A wanted density for ZrPCl (P3m1) by adjusting the biaxial strain in the (0001) plane

Sought: the biaxial strain in the (0001) plane that brings the density of ZrPCl (P3m1) to 3.821 g/cm³, within 0.020 g/cm³. Each run uses LDA in the unnamed code. Runs are restricted to -2.4, -1.2, 0, +1.2 and +2.4 %, and the search is confined to these settings.

At 0 %, the first calculation gives 3.964 g/cm³.

It is known that stretching a crystal usually lowers its density. Because the current value is too high, the next run used +2.4 % and obtained 3.821 g/cm³. That result is within the tolerance, and the search stops after two runs.